We want the biaxial strain in the (001) plane at which BaTiO3 (cubic perovskite) has a mean nearest-neighbour distance of 2.1723 Å, to within 0.0040 Å, and we find it with PBE calculations in VASP 6.6.1. Only -1.2, 0, +1.2 and +2.4 % are available as settings for the runs.

A first calculation at 0 % yields 2.1837 Å.

With the current value too high, we can use a simple physical fact. Stretching a crystal usually moves its atoms apart. Following this, the search moves to -1.2 % and obtains 2.1660 Å.

No setting hits the target. The target of 2.1723 Å lies between the results for -1.2 % and 0 %, two neighbouring settings, yet neither comes within the tolerance. The closest is -1.2 %, at 2.1660 Å. A straight line between the two results would reach the target at about -0.8 %.